Finding the shear strain between [0001] and [11-20] that gives Li2TaBiO6 (R3) a set band gap

At which shear strain between [0001] and [11-20] does Li2TaBiO6 (R3) reach a band gap of 1.77 eV, within 0.01 eV? revTPSS calculations in VASP 6.6.1 answer this. Before these calculations, the structures were relaxed using r2SCAN. Runs are possible only at 0, +1.5, +3 and +4.5 %.

At +4.5 %: 1.73 eV.

Since the first run, at an end setting, already gave a value that is too low, only one side is left. Next: +1.5 %, giving 1.80 eV.

A straight line through the last two runs reaches the target near +2.8 %. The nearest available setting, +3 %, gives 1.77 eV.

This is within the tolerance of the target, so the search ends.